Share of As replaced by P as a means of setting the density of As (R-3m)

The question taken up next concerns As (R-3m): which share of As replaced by P gives it a density of 5.042 g/cm³, to within 0.100 g/cm³? It is settled by calculations with rev-vdW-DF2 in VASP. Calculations are available at 0, 25, 50, 75 and 100 % and at no other settings.

The search opens with a run at 0 %, which gives 5.670 g/cm³. The first run was placed at one end of the range of settings, and its result came out too high. Only settings on one side are left to try, so the search moves to 50 %, which gives 4.558 g/cm³. Drawing a straight line through the two latest points, one expects the target at roughly 28 %. At 25 %, the nearest setting available, the calculation gives 5.087 g/cm³. The target of 5.042 g/cm³ is thereby met within the tolerance, after three runs in all.